At which strain along [11-20] under uniaxial stress does the volume per atom of Si2C (P-3m1) reach 12.782 Å³, within 0.009 Å³? Calculations with Tersoff in LAMMPS answer this. Runs can only be done at -0.75, 0, +0.75 and +1.5 %.

A first run at +0.75 % gives 12.844 Å³. The current result is too high, and stretching a crystal usually gives it more volume. The search therefore continues with −0.75 %, which gives 12.721 Å³. A straight line through the last two points crosses the target at about −0.01 %. Of the available settings, 0 % is nearest. It gives 12.781 Å³. That lies within the tolerance around the target of 12.782 Å³. The search stops here.